# Adjusting the biaxial strain in the (001) plane to obtain a chosen mean nearest-neighbour distance for Si (C2/m)

The question addressed by these PBEsol calculations in GPAW is at which biaxial strain in the (001) plane the mean nearest-neighbour distance of Si (C2/m) equals 2.3457 Å, within a tolerance of 0.0008 Å. Only the settings -0.8, 0, +0.8 and +1.6 % were available for the runs.

At 0 %, the first calculation gives a value of 2.3390 Å. At this point the result is too low. It is known that stretching a crystal usually moves its atoms apart. This points the search toward +1.6 %, where the value is 2.3472 Å.

With the target enclosed by the runs at 0 % and +1.6 %, the next calculation is placed at +0.8 %, where the result is 2.3431 Å. Both neighbouring settings, +0.8 % and +1.6 %, miss the tolerance, although the target of 2.3457 Å lies between their results. The search therefore reports +1.6 % as the closest, with 2.3472 Å. Interpolating linearly between the two results gives an estimate of about +1.31 %.